In this example we search among 15 crystals that contain gallium. The goal is a band gap of 1.365 eV, within 0.100 eV. We run HSE06@PBE calculations in GPAW, one candidate after another. All structures had been relaxed in advance. That relaxation used PBE, a different method.

The table below lists the mean atomic mass of every candidate. These values are already known.

| candidate | structure | mean atomic mass (u) |
|---|---|---|
| AlGa2InO6 | P-3m1 | 37.7 |
| GaAlSb2 | P3m1 | 85.1 |
| AlGa2P3 | I-4m2 | 43.2 |
| AlGa3AsP3 | R3m | 50.5 |
| AlGaBAs3 | C222_1 | 55.4 |
| AlGa4Sb2AsP2 | Cm | 68.6 |
| AlGaBP3 | Pm | 33.4 |
| Al2GaInAsP3 | Pmm2 | 50.8 |
| Ga2In3P5 | Imm2 | 63.9 |
| Ga5AsP4 | Imm2 | 54.7 |
| Ga2InBN4 | Pm | 40.1 |
| Al2GaBN4 | Fmm2 | 23.8 |
| Y4AlGaN6 | P-3m1 | 44.7 |
| AlGa3Sb2P6 | P1 | 55.5 |
| AlGa5N6 | Cm | 38.3 |

We can use earlier results for crystals that contain gallium. In these, a higher mean atomic mass usually comes with a smaller band gap. So the mean atomic mass helps us choose. The first candidate is AlGa4Sb2AsP2. Its band gap comes out as 0.986 eV. The value lies below the target. The next candidate should have a lower mean atomic mass. Ga2In3P5 has 63.9 u, and it gives 1.396 eV. This crystal fits. The search is over.